ZrTi2VSi4 (Pmmm): finding the right pressure for a target density

This search looks for the pressure that brings the density of ZrTi2VSi4 (Pmmm) to 5.46 g/cm³ (tolerance 0.02 g/cm³). Calculations use LDA in the unnamed code. The available settings are limited to 0, 3, 6 and 12 GPa, and the answer must be sought among these.

Starting point 6 GPa, result 5.30 g/cm³. The value so far is too low. Since pressure raises the density, the next run uses 12 GPa, which gives 5.47 g/cm³. That matches 5.46 g/cm³ within the tolerance. Search finished. Interpolated between runs, exactly 5.46 g/cm³ would come at roughly 11.65 GPa.